## Which share of Si replaced by Sn gives the wanted density for Si3Ge3N8 (R-3m)

This search looks for the share of Si replaced by Sn that gives Si3Ge3N8 (R-3m) a density of 5.3 g/cm³. The tolerance is 0.1 g/cm³. Each run uses PBEsol in VASP 6.6.1. The search is limited to 0, 33.3, 66.7 and 100 %. Runs cannot be made at any other setting.

The opening run uses 66.7 %. It yields 6.5 g/cm³.

That is too high. The direction is not yet known. A second run goes at 0 %. It gives 5.3 g/cm³.

This is within the tolerance. The search ends.